## Search over pressure for a chosen mean nearest-neighbour distance of HfB2 (P6/mmm)

At which pressure does the mean nearest-neighbour distance of HfB2 (P6/mmm) come to 2.016 Å, within 0.001 Å? Calculations with PBEsol in the unnamed code answer this. At present, the runs are limited to 0, 2.5, 5, 7.5 and 10 GPa.

The search opens with a run at 2.5 GPa, which gives 2.030 Å. It is known that pressure usually brings the atoms closer together. With the current value too high, the next setting is 7.5 GPa, and it gives 2.018 Å. Since the direction was right but the step too small, 10 GPa comes next, with 2.013 Å. No setting meets the tolerance. The target of 2.016 Å lies between the results for 7.5 GPa and 10 GPa, which are neighbouring settings, but neither is close enough. The closer one is 7.5 GPa, with 2.018 Å. A straight line between the two results reaches the target at about 8.5 GPa.